### Screening crystals of three elements for bulk modulus

Calculations with rev-vdW-DF2 in CP2K, carried out for one candidate at a time, are used to find which of 12 crystals of three elements has a bulk modulus of 26.04 GPa within 5.00 GPa. Earlier calculations give the mean nearest-neighbour distance of each candidate, as listed in the following table.

\begin{tabular}{lr}
\hline
candidate & mean nearest-neighbour distance (Å) \\
\hline
GePbSe2 (R3m) & 2.74 \\
Sc3GaC (Pm-3m) & 2.41 \\
GeSiC2 (P-6m2) & 1.83 \\
Hf3Se5S (P31m) & 2.61 \\
Zr2ZnPd (Heusler) & 2.90 \\
TiMoN2 (P4/mmm) & 2.14 \\
RuSbAs (Pmn2\_1) & 2.54 \\
TiSiC2 (P-6m2) & 1.91 \\
RbCdBr3 (cubic perovskite) & 2.99 \\
GaInN2 (P-4m2) & 2.04 \\
Sc4GeTe7 (P-3m1) & 2.90 \\
Cd2TeS (P4/mmm) & 2.92 \\
\hline
\end{tabular}

Earlier calculations on crystals of three elements indicate that mean nearest-neighbour distance and bulk modulus mostly move in opposite directions: a larger mean nearest-neighbour distance usually accompanies a lower bulk modulus. The candidates are chosen accordingly.

1. For the first candidate, GaInN2, the calculation gives 144.34 GPa.
2. This is too high, so a crystal with a larger mean nearest-neighbour distance is taken next: Hf3Se5S, whose mean nearest-neighbour distance is 2.61 Å. It gives 37.87 GPa.
3. Joining the two latest results by a straight line gives a mean nearest-neighbour distance of roughly 2.67 Å for the target. Among those left, GePbSe2 (2.74 Å) is nearest, and its result is 26.89 GPa.

This crystal thus meets the target of 26.04 GPa within the tolerance and ends the search after three runs.